We look for the biaxial strain in the (001) plane at which Mg3ZnSeS3 (Pmm2) has a band gap of 4.823 eV, within 0.007 eV, and run GLLB-SC calculations in GPAW to find it. All structures use geometries that PBEsol relaxed beforehand. Runs exist only at the following settings: -3, -2, -1 and 0 %.

A first run at -3 % returns 4.682 eV. A value that is too low at the outermost setting leaves only one direction open. The search therefore tries -2 % next and obtains 4.735 eV.

From a linear estimate through the last two points, the target lies near -0.3 %. We take 0 %, the nearest setting, and get 4.819 eV. This lies within the tolerance, so the search stops.